Screening of iron-doped crystals for a chosen maximum gap near the Fermi level

This section looks among 12 iron-doped crystals for one whose maximum gap near the Fermi level lies within 0.05 eV of 0.24 eV. Each candidate was calculated in turn with PBE in the unnamed code. The table below lists the change in volume per atom of each candidate, taken from earlier calculations.

| candidate | crystal structure | defect | change in volume (%) |
|---|---|---|---|
| ScInN2 | R-3m | Fe-doped, cell of 32 atoms | -1.346 |
| BaTiO3 | P6_3/mmc | Fe-doped, cell of 30 atoms | -0.605 |
| Ba2TiSnO6 | Fm-3m | Fe-doped, cell of 40 atoms | -0.284 |
| Ti2CoNiO6 | R3 | Fe-doped, cell of 40 atoms | 0.138 |
| Al3Ga2InN6 | P1 | Fe-doped, cell of 36 atoms | 0.619 |
| Si3GeO8 | Immm | Fe-doped, cell of 36 atoms | 1.022 |
| VCoSi | half-Heusler | Fe-doped, cell of 48 atoms | 0.107 |
| YScSi2O7 | C2 | Fe-doped, cell of 33 atoms | 1.260 |
| BaSrTi2O6 | P4mm | Fe-doped, cell of 30 atoms | -1.114 |
| GaAlN2 | P3m1 | Fe-doped, cell of 32 atoms | 0.128 |
| MnAl2O4 | spinel | Fe-doped, cell of 56 atoms | -0.237 |
| MnS | R-3m | Fe-doped, cell of 28 atoms | -0.831 |

For iron-doped crystals, earlier results indicate that the maximum gap near the Fermi level is mostly larger where the change in volume per atom is larger. I chose the candidates accordingly. A first calculation for Fe-doped VCoSi gave 0.46 eV. To bring the value down, I chose Fe-doped Ba2TiSnO6, whose change in volume per atom is smaller at -0.284 %. Its result was 0.65 eV. Fe-doped Ba2TiSnO6 did not follow the expected trend, and its result lies further from the target. Factors other than the change in volume per atom evidently play a part. As the result was above the target, the next candidate needed a smaller change in volume per atom. Fe-doped BaSrTi2O6, with -1.114 %, gave 0.53 eV. As the result was above the target, the next candidate needed a smaller change in volume per atom. Fe-doped ScInN2, with -1.346 %, gave 0.24 eV. This crystal is the one that was sought, and the search ended after four runs.